## Finding the biaxial strain in the (001) plane that gives Si3GeO8 (C2/m) the wanted minimum direct gap

This memo tracks a search on Si3GeO8 (C2/m). The biaxial strain in the (001) plane is varied until the minimum direct gap is 5.2 eV within 0.1 eV. All runs use r2SCAN in VASP 6.6.1. Before these calculations, the structures were relaxed with PBEsol. Results can be obtained only for -2.4, -1.6, -0.8 and 0 %.

Start at −0.8 %. Result: 4.9 eV.

Too low. The direction is not yet known. A probe at −2.4 % gives 5.2 eV. This is within the tolerance. The search ends after two runs.